We want to know at which strain along [0001] under uniaxial stress the volume per atom of GeSn (wurtzite) comes to 28.415 Å³, give or take 0.030 Å³. The calculations were done with GFN1-xTB in tblite. I should say that runs are possible at -2.4, -1.2, 0, +1.2 and +2.4 % and at nothing in between.

The first run, at 0 %, gave 28.270 Å³.

The value so far is too low. Since stretching a crystal usually gives it more volume, the next setting belongs on the side that corrects this, so I tried +2.4 %, which gives 28.536 Å³.

A linear estimate from the last two runs gives about +1.3 %. The next run was therefore at +1.2 %, the nearest available setting, with a result of 28.405 Å³.

This result is close enough to 28.415 Å³, so no further runs are needed. The search took three runs in total.